This search sought the share of Ge replaced by Si giving Ti2TaPd3Ge3 (Amm2) a lattice parameter c of 6.50 Å, within 0.01 Å. All runs used r2SCAN with VASP. Runs were possible only at 0, 33.3, 66.7 and 100 %.

A first calculation at 100 % returned 6.44 Å. Run 1, at the end of the range, fell short of the target. The search therefore continued on the one remaining side with 33.3 %, which gave 6.53 Å.

The last two results, joined by a straight line, pointed to about 56 %. The nearest setting was 66.7 %, which gave 6.50 Å. This was close enough to 6.50 Å to end the search. In total it took three runs.